Which of 10 point defects in crystals that contain selenium has a change in volume per atom of -0.75 %, within 0.10 %? The candidates are calculated one by one with LDA in the unnamed plane-wave code. The following table lists the distance to the site's neighbours of the candidates, taken from earlier calculations.

| candidate | crystal structure | defect | mean distance to neighbours (Å) |
|---|---|---|---|
| HgSe | R3m | P-doped, −1.2% biaxial strain in the (111) plane, cell of 32 atoms | 2.43 |
| Hg6TeSe3S2 | P3m1 | N-doped, cell of 48 atoms | 2.13 |
| SnPb2Se3 | P-1 | Bi-doped, cell of 24 atoms | 2.95 |
| Mg2SeS | C2/m | P-doped, −2.4% biaxial strain in the (11-20) plane, cell of 36 atoms | 2.58 |
| MnFe5Se6 | P-3m1 | 20% In | 3.25 |
| W2Se3S | P3m1 | Cl-doped, cell of 24 atoms | 2.47 |
| Ga3InTeSe3 | P3m1 | Sn-doped, cell of 32 atoms | 2.63 |
| MoSe2 | P6_3/mmc | Te-doped, cell of 24 atoms | 2.68 |
| CsAg4Se3 | P4/mmm | Br-doped, cell of 32 atoms | 2.95 |
| GaCuTeSe | I2_12_12_1 | Sb-doped, cell of 32 atoms | 2.52 |

The choice is guided by earlier results for point defects in crystals that contain selenium, in which those with a larger distance to the site's neighbours mostly also have a larger change in volume per atom.

1. The search begins with N-doped Hg6TeSe3S2, which gives -1.68 %.
2. With the value too low, P-doped HgSe is chosen next for its larger distance to the site's neighbours of 2.43 Å. Its result is -0.89 %.
3. A straight line through the last two results puts the target at a distance to the site's neighbours of about 2.48 Å. Of those left, Cl-doped W2Se3S comes nearest (2.47 Å), and it gives -0.68 %.

The search is complete, since this crystal meets the target, -0.75 %.